The question is which of 12 crystals of three elements reaches a density of 4.0 g/cm³, with a tolerance of 0.3 g/cm³. PET-OMAD-S calculations in UPET test one candidate at a time. Each candidate comes with a known mean atomic mass:

| candidate | structure | mean atomic mass (u) |
|---|---|---|
| LiCoSe2 | R-3m | 56.0 |
| KClO4 | I4_1/a | 23.1 |
| HfTi3N4 | Pm-3m | 47.3 |
| Zr4P4C | I4/mmm | 55.6 |
| MgHg2N2 | P-3m1 | 90.7 |
| LaCu2Si2 | I4/mmm | 64.4 |
| RbCaI3 | Pnma | 101.2 |
| TaMo3C4 | Cmmm | 64.6 |
| MgSn2S3 | Immm | 59.7 |
| ScAlN2 | P3m1 | 25.0 |
| TiZnPd2 | Heusler | 81.5 |
| TiPN3 | Amm2 | 24.2 |

For crystals of three elements, earlier results show that the density is mostly higher when the mean atomic mass is higher, so the next candidate is chosen with that in mind. The search starts with LaCu2Si2, which gives 6.5 g/cm³. That is too high, so a crystal with a lower mean atomic mass comes next: Zr4P4C, with 55.6 u. It gives 3.9 g/cm³. It is therefore the crystal that was sought, and no further candidates need checking.